## Search over share of Ge replaced by Sn for a target density of CaGaGeH (P3m1)

At which share of Ge replaced by Sn does the density of CaGaGeH (P3m1) reach 4.824 g/cm³, within 0.020 g/cm³? This is determined by calculations with PET-OMAD-S in UPET. The available settings are limited to 0, 33.3, 66.7 and 100 %.

Starting at 66.7 %, a value of 4.773 g/cm³ is found. Result too low. A second setting, 100 %, is tested to fix the direction. It gives 4.892 g/cm³. The results for the neighbouring settings 66.7 % and 100 % enclose the target of 4.824 g/cm³, but neither lies within the tolerance, so no suitable setting was found. The nearer of the two is 66.7 %, which gave 4.773 g/cm³. Interpolating linearly, the target is reached at about 81 %.